To find out at which biaxial strain in the (010) plane the minimum direct gap of SnSiO4 (Cmmm) equals 4.791 eV within 0.030 eV, a series of GLLB-SC runs was made in GPAW. Before these calculations, all structures had been relaxed with PBEsol. The available runs cover -1, -0.5, 0, +0.5 and +1 %, and nothing in between or beyond.

We start at -0.5 %, which gives 4.633 eV. This is too low. A single run can't tell us which way to move, so the next run is at +0.5 %, giving 4.343 eV. From the last two runs, a linear estimate gives roughly -1.04 %. The next run is at -1 %, the nearest available, and gives 4.779 eV. That is within the tolerance, so the search stops here.